## The biaxial strain in the (001) plane at which LaAlO3 (cubic perovskite) reaches a chosen band gap

This section determines the biaxial strain in the (001) plane for which LaAlO3 (cubic perovskite) attains a band gap of 3.40 eV, to within 0.02 eV, using PBE+D3 calculations in ABINIT 10.8.3. Structural relaxation had been carried out with PBEsol before the properties were calculated. For this question, the available settings are -2.25, -1.5, -0.75 and 0 %. Runs at any setting in between cannot be made.

The search begins at 0 %, where the result is 3.54 eV. With the first run at an extreme setting and its value too high, all remaining choices lay on one side. Of these, -1.5 % was taken next. Its result was 3.23 eV. Drawing a straight line through the last two runs places the target near -0.68 %. The closest setting that can be used is -0.75 %, and there the result is 3.39 eV. This result lies close enough to the target, so no further runs are needed.

Each of the runs mentioned above is listed in the table that follows, in the order of calculation.

\begin{tabular}{lr}
\hline
strain (\%) & band gap (eV) \\
\hline
0 & 3.54 \\
-1.5 & 3.23 \\
-0.75 & 3.39 \\
\hline
\end{tabular}